### Matching a wanted Debye temperature among crystals that contain tantalum

This section looks for one among 14 crystals that contain tantalum with a Debye temperature of 641 K, within 10 K. Candidates are calculated one at a time with PET-MAD-S 1.6 in UPET.

For each candidate, the known mean atomic mass is listed below.

```
candidate,structure,mean atomic mass (u)
Hf4TaN5,I4/mmm,96.49
TaNb2C3,P-3m1,67.13
HfTa2MoC4,R3m,85.55
HfTiTaN3,P3m1,74.89
Ta3V3GaGe,R3,104.75
Ti2Ta2NbVSi12,C2,52.14
HfTa3C2,C2/m,124.23
TaNb2,cubic Laves,122.25
Ta3NbAs3P,C2,111.44
ZrTaN2,C2/m,75.05
Ta4NbP5,P-6m2,97.16
HfTaC2,Pm,95.87
Ta3W4,R3,182.60
TiTaNb2N4,R3m,58.83
```

Among crystals that contain tantalum, the mean atomic mass and the Debye temperature mostly move in opposite directions. So a higher mean atomic mass points to a lower Debye temperature. This guides the next choice.

The first calculation is for HfTiTaN3. Its Debye temperature is 484 K.

Since this is too low, Ti2Ta2NbVSi12 is chosen next. Its mean atomic mass, 52.14 u, is lower. It gives 635 K.

The value is close enough to 641 K. This crystal is therefore the answer.